Using GPAW with PBE, I determine at which biaxial strain in the (001) plane the density of TaNbAsP (Imm2) is 9.47 g/cm³, to within 0.02 g/cm³. The protocol allows runs at -2, -1, 0, +1 and +2 % and at no other settings.

At 0 %, the first calculation yields 9.38 g/cm³.

The last run left the value too low. Given that stretching a crystal usually lowers its density, the next setting should be −1 %. With it I get 9.48 g/cm³. That meets the target of 9.47 g/cm³ within the tolerance, and the search ends after two runs.